Which of 11 crystals of space group Pnnm has a volume per atom of 19.87 Å³, within 0.60 Å³? Calculations with PBE in the unnamed plane-wave code answer this, one candidate at a time. Each candidate's mean atomic mass is known beforehand, as the following table shows.

| candidate | mean atomic mass (u) |
|---|---|
| B2P | 17.53 |
| Ru2C | 71.38 |
| AuS2 | 87.03 |
| Al2O3 | 20.39 |
| CrN2 | 26.67 |
| Be2Br | 32.64 |
| Pb2B | 141.74 |
| MnO2 | 28.98 |
| Pd2Br | 97.58 |
| NiN2 | 28.90 |
| Ga2P | 56.81 |

In earlier results for crystals of space group Pnnm, the mean atomic mass and the volume per atom have mostly risen together, so that a higher mean atomic mass points to a larger volume per atom. This serves as a guide for the search. A first calculation, for Al2O3, gives 13.84 Å³. The value is below the target, and the next candidate is therefore Ga2P, whose mean atomic mass of 56.81 u is higher. Its result is 20.14 Å³. With this value inside the tolerance, the crystal in question has been found.